The target is an effective electron mass of 0.062 mₑ, within 0.009 mₑ, among 10 crystals of space group I-4m2. Calculations with r2SCAN in VASP 6.6.1 were done for one candidate at a time.

The table below lists the minimum direct gap of each candidate, taken from earlier calculations.

| candidate | minimum direct gap (eV) |
|---|---|
| Mg5Se2S3 | 3.58 |
| Mg4CdO5 | 2.35 |
| AlIn2SbAs2 | 0.45 |
| Pb4TeSeS2 | 0.43 |
| Mg5SeS4 | 3.73 |
| Ga2InAs2P | 0.84 |
| Ga2InAs3 | 0.47 |
| Al2GaSb3 | 1.04 |
| ZnCd2Te2Se | 1.07 |
| Cd5Te4Se | 1.04 |

The choice of candidates was guided by earlier results for crystals of space group I-4m2, in which a larger minimum direct gap is mostly accompanied by a larger effective electron mass.

I began with Mg5SeS4, which gives 0.273 mₑ. Since the result is too high, I moved to ZnCd2Te2Se, whose minimum direct gap is smaller at 1.07 eV, and this gives 0.095 mₑ. Based on a straight line through the last two results, the minimum direct gap needed is about 0.58 eV. The closest remaining candidate is Ga2InAs3 (0.47 eV), giving 0.031 mₑ. A linear estimate based on the last two results suggests a minimum direct gap of about 0.76 eV. Of the remaining crystals, Ga2InAs2P (0.84 eV) lies nearest to this, and its result is 0.057 mₑ. The result is within the tolerance of the target, which means this is the crystal being looked for. The search took four runs.